For Al2AsP (R3m), the question was at which pressure its volume per atom would equal 19.61 Å³, within 0.09 Å³. It was answered with GFN1-xTB calculations run in tblite. No runs were possible at settings other than 0, 2, 4 and 8 GPa.

The first calculation was done at 0 GPa and gave 21.45 Å³. The last value was too high. The next setting, 4 GPa, was taken from the side indicated by the fact that pressure lowers the volume per atom, and the run gave 20.38 Å³. The straight line through the two latest points met the target at about 6.9 GPa. At 8 GPa, the nearest available setting, the result was 19.57 Å³. The result matched the target of 19.61 Å³ within the tolerance, and no further runs were made.